Among 15 crystals that contain sulfur, find one with an elastic constant C12 of 23.37 GPa to within 3.00 GPa. Each candidate needs its own PET-OMat-S calculation in UPET 0.3.1. We start from known values. Earlier calculations give the mean nearest-neighbour distance listed here for each candidate.

| candidate | structure | mean nearest-neighbour distance (Å) |
|---|---|---|
| Sr3SeS2 | P-3m1 | 3.060 |
| Cd3SeS2 | P3m1 | 2.588 |
| ZnCdHgS3 | P3m1 | 2.469 |
| GaInS3 | R3c | 2.437 |
| Sr2FeSO6 | Fm-3m | 1.952 |
| Cd3SeS2 | P-3m1 | 2.780 |
| PbSnS2 | R-3m | 2.946 |
| BaSnS3 | R3m | 2.871 |
| Be3HgSeS3 | P3m1 | 2.190 |
| Zn3Hg3TeSe3S2 | P31m | 2.503 |
| Rb4MoS4 | P-43m | 2.787 |
| Cd6Te3Se2S | P3m1 | 2.717 |
| KGdIr2S6 | P4/mmm | 2.515 |
| LaFeSO2 | P4/mmm | 2.259 |
| Y2MgTiS6 | P-6m2 | 2.512 |

Among crystals that contain sulfur, a larger mean nearest-neighbour distance mostly goes with a lower elastic constant C12. We use this to choose the next candidate. We begin with BaSnS3. It gives 105.24 GPa. That is too high. So we pick a crystal with a larger mean nearest-neighbour distance: Sr3SeS2, whose mean nearest-neighbour distance is 3.060 Å. It gives 22.96 GPa. That matches 23.37 GPa. The search ends after two runs.